Aim: to find the share of Pb replaced by Sn at which the transverse speed of sound of PbF2 (fluorite) reaches 1.781 km/s, within 0.020 km/s. Method: PBEsol calculations in VASP. No setting other than 0, 25, 50, 75 and 100 % can be used in the runs.

Starting at 50 %, the calculation yields 1.854 km/s. Too high. To learn which direction lowers it, the next run is at 0 %, which gives 1.740 km/s. Drawing a straight line through the two latest results puts the target near 18 %, so the next run is at 25 %. It gives 1.792 km/s. The value is within the tolerance, which ends the search after three runs.

For reference, the complete set of runs is given below in the order of execution.

```
share replaced (%)  transverse speed of sound (km/s)
50                                             1.854
0                                              1.740
25                                             1.792
```